To find the biaxial strain in the (0001) plane at which the volume per atom of InNi2SbO6 (R3) comes to 10.835 Å³ (within 0.010 Å³), I did a series of PBEsol calculations with VASP. Runs are possible at -3, -2, -1 and 0 % and at no setting in between.

The run at 0 % came first, with 10.929 Å³. With the current value too high, and given that stretching a crystal usually gives it more volume, the sensible next step was -1 %. It produced 10.836 Å³. That was close enough, so the search ended after two runs.